Screening crystals of space group C2 that contain oxygen for a target Young's modulus

The question was which of these 15 crystals of space group C2 that contain oxygen has a Young's modulus of 106.21 GPa, give or take 10.00 GPa. I ran the candidates one by one with rigid-ion Morse in LAMMPS.

Here is the mean nearest-neighbour distance of each candidate from earlier calculations.

| candidate | mean nearest-neighbour distance (Å) |
|---|---|
| CaZn2O3 | 2.011 |
| ZrSi2GeO8 | 1.644 |
| Si2SnO6 | 1.626 |
| Zr6SiGeO16 | 1.923 |
| MgZn3Ge4O12 | 1.764 |
| SnSiO4 | 1.683 |
| ZrTiGe4O12 | 1.741 |
| Mg3ZnSi4O12 | 1.678 |
| Zr6TiGeO16 | 1.965 |
| Mg3ZnGe4O12 | 1.777 |
| Si3SnO8 | 1.621 |
| Ca2SiGeSn2O10 | 1.818 |
| TiGe4SnO12 | 1.737 |
| Ti2GeO6 | 1.744 |
| MgZn5O6 | 1.964 |

For crystals of space group C2 that contain oxygen, earlier results show a clear trend. A larger mean nearest-neighbour distance usually means a higher Young's modulus. So I picked candidates with that in mind.

The first run was for Zr6SiGeO16. It gave a Young's modulus of 301.58 GPa. Too high. Next was Si2SnO6, with a smaller mean nearest-neighbour distance of 1.626 Å. The result was 35.33 GPa. The last two results, on a straight line, call for a mean nearest-neighbour distance near 1.705 Å. Among the remaining crystals, SnSiO4 is closest with 1.683 Å. Its result was 45.18 GPa. That falls short. A crystal with a larger mean nearest-neighbour distance should help, so I ran MgZn3Ge4O12, whose mean nearest-neighbour distance is 1.764 Å. It gave 68.43 GPa. The value was too low, so the next candidate needed a larger mean nearest-neighbour distance. Ca2SiGeSn2O10 has 1.818 Å. Its result was 120.71 GPa. A straight line through the last two results puts the target at a mean nearest-neighbour distance of about 1.803 Å. Of those left, Mg3ZnGe4O12 comes nearest, at 1.777 Å. It gave 104.08 GPa. This one fits, so I stopped here.